At which strain along [010] under uniaxial stress does GeSnO4 (Cmmm) have a uniaxial stress of 5.02 GPa? Tolerance 0.50 GPa. Runs use PBE in VASP 6.6.1. We can compute at -1.5, -0.75, +0.75 and +1.5 % and at no other settings.

First run at -0.75 %: -2.79 GPa. +0.75 % is next, because more stretching needs more tensile stress and the value so far is too low. It gives 2.62 GPa. From a straight line through the last two results: about +1.42 %. Nearest setting, +1.5 %, gives 5.05 GPa. This meets the target of 5.02 GPa. Done after three runs.